## Crystals of four elements: selection by minimum direct gap

Among 15 crystals of four elements, one is sought whose minimum direct gap lies within 0.100 eV of 1.056 eV. The minimum direct gap is obtained candidate by candidate from r2SCAN+D3(BJ)-ATM calculations in the unnamed plane-wave code. Earlier calculations give the mean nearest-neighbour distance of every candidate, as set out in the following table.

| candidate | mean nearest-neighbour distance (Å) |
|---|---|
| AlGa2InAs4 (Amm2) | 2.468 |
| Al2Ga2InP5 (Imm2) | 2.380 |
| Ba2TaAlO6 (P4/mmm) | 2.129 |
| NaMgGaO3 (C2/c) | 1.924 |
| KBa4Bi3O (I4/mcm) | 2.907 |
| ZnSnAsP (R3m) | 2.451 |
| SiGeSn2O8 (I-4m2) | 1.749 |
| H2SeC4N (P2_1/c) | 1.282 |
| Sc2AlGaO6 (Cm) | 1.916 |
| CaCdSn2P4 (I-4) | 2.553 |
| MgAg2GeSe4 (I-4) | 2.464 |
| KLaHf2O6 (P4/mmm) | 2.206 |
| ZrPtSe2S2 (P2/m) | 2.491 |
| AlInCdO4 (R3m) | 1.990 |
| K2TaNbO6 (P4/mmm) | 2.157 |

The choice is guided by earlier results for crystals of four elements, in which a larger mean nearest-neighbour distance is mostly accompanied by a smaller minimum direct gap.

The search begins with H2SeC4N, which gives 2.965 eV. The value lies above the target, so NaMgGaO3, whose mean nearest-neighbour distance of 1.924 Å is larger, is calculated next, giving 3.133 eV. The result for NaMgGaO3 moved away from the target, against the rule of thumb, so the mean nearest-neighbour distance evidently does not decide the matter alone. With the result above the target, CaCdSn2P4 follows, having a mean nearest-neighbour distance of 2.553 Å, which is larger. Its result is 1.165 eV. With the result above the target, KBa4Bi3O follows, having a mean nearest-neighbour distance of 2.907 Å, which is larger. Its result is 1.152 eV. The result falls within the tolerance of the target, so this is the crystal being sought.